## Looking for the biaxial strain in the (010) plane that gives Ni2Pt2Si3Ge (Pm) the wanted density

At which biaxial strain in the (010) plane does the density of Ni2Pt2Si3Ge (Pm) come to 9.83 g/cm³, give or take 0.01 g/cm³? We answer this with PET-OMat-S runs in UPET. The available settings are limited to -2, -1, 0, +1 and +2 %, and the answer must be sought among these.

First run at +1 %: 9.69 g/cm³. With the value too low and knowing that stretching a crystal usually lowers its density, we step over to −1 %. That run gives 9.82 g/cm³. That matches 9.83 g/cm³ within the tolerance. Search finished.